## Finding the biaxial strain in the (10-10) plane that gives Zn3CdS4 (P3m1) the band gap we want

We run GPAW with HSE06@PBE on Zn3CdS4 (P3m1) and change the biaxial strain in the (10-10) plane until the band gap lands on 2.351 eV, within 0.010 eV. We take the crystal structures as relaxed beforehand with PBE, and compute everything here on top of them. Here the calculations cover -0.75, 0, +0.75 and +1.5 % and no other settings.

We begin with 0 %, which gives 2.518 eV.

We're above the target, but with a single run we can't tell which direction helps. So we run at +0.75 % and get 2.433 eV.

The linear estimate from the last two runs puts the target at about +1.47 %. So we go to +1.5 %, the nearest setting we have, which gives 2.348 eV.

This one lands close enough to 2.351 eV, inside the tolerance, and the search ends.